# Finding the share of Te replaced by Se that gives ZnCu2GeTe4 (I-4) the wanted longitudinal speed of sound

Question: at which share of Te replaced by Se does ZnCu2GeTe4 (I-4) reach a longitudinal speed of sound of 4.02 km/s, to within 0.02 km/s? The answer comes from SevenNet-l3i5 calculations run in SevenNet. We only have calculations at 25, 50, 75 and 100 %, so those are the settings to choose from.

We start at 25 %, which gives 3.67 km/s. At the end of the range, the first run gave a value that is too low. That leaves settings on one side only. Next is 75 %, which gives 3.90 km/s. Since the last step helped but not enough, we push on to 100 %, which gives 4.03 km/s. This is close enough to the target of 4.02 km/s, and the search ends after three runs.